The task: find the strain along [0001] under uniaxial stress at which ZrMoC2 (R-3m) has a volume per atom of 11.587 Å³, within 0.005 Å³. We use CHGNet 0.3.0 in the chgnet package for each run. Pick from -3.6, -2.4, -1.2 and 0 %. Those are the only settings we can run.

First run: at 0 %, we get 11.648 Å³. The last value was too high. Since stretching a crystal usually gives it more volume, the right move is toward -1.2 %. The result there is 11.615 Å³. From the last two runs, a linear estimate puts the target at about -2.2 %. We take -2.4 %, the closest available. It gives 11.588 Å³. The search ends here, after three runs, since this result meets the target within the tolerance.